### Electron affinity of HgCdTe2 (P3m1) as a function of thickness of a film with (11-20) faces

The aim of this series of runs is to find the thickness of a film with (11-20) faces at which the electron affinity of HgCdTe2 (P3m1) reaches 4.002 eV, within 0.040 eV. Each run is a PBE calculation in Quantum ESPRESSO 7.5. Calculations in this data set can be run only at 4.7, 7, 9.4 and 11.7 Å, and no intermediate settings are available.

The initial run is made at 9.4 Å and gives 4.148 eV. Being too high, this first value calls for a second run to find the direction. At 7 Å the result is 3.979 eV. This meets the target of 4.002 eV within the tolerance, and the search stopped after two runs in total.